**Searching among crystals that contain indium for a chosen volume per atom**

Suppose we need a crystal with a volume per atom of 25.379 Å³, within 0.300 Å³, from a set of 13 crystals that contain indium. Calculations with r2SCAN+D3(BJ) in VASP 6.6.1 are done for one candidate after another.

For each candidate, the mean atomic mass is known in advance, as listed here.

| candidate | structure | mean atomic mass (u) |
|---|---|---|
| GaIn3S4 | Cm | 68 |
| InAlSb2 | P3m1 | 96 |
| In4TeSe2S | Cm | 97 |
| GaInSe3 | P6_3/mmc | 84 |
| Al4Ga2In2Te3Se5 | Pm | 78 |
| In2Bi2Te5S | Pm | 132 |
| In2Te3 | R-3m | 122 |
| In2Sb2SeS | Pm | 97 |
| Ga4In2Se9 | C2/m | 81 |
| In8Se5S3 | P3m1 | 88 |
| GaInSeS | P6_3mc | 74 |
| Al3InAs4 | P-43m | 62 |
| ZnIn2S4 | R3m | 60 |

Since earlier results for crystals that contain indium show that a higher mean atomic mass mostly goes with a larger volume per atom, this trend serves as a guide in the search.

1. The search opens with In4TeSe2S, whose volume per atom is 30.461 Å³.
2. The value lies above the target, so the next candidate should have a lower mean atomic mass. We choose GaIn3S4 (68 u) and obtain 25.141 Å³.

This is the crystal we wanted, and the search ended after two runs.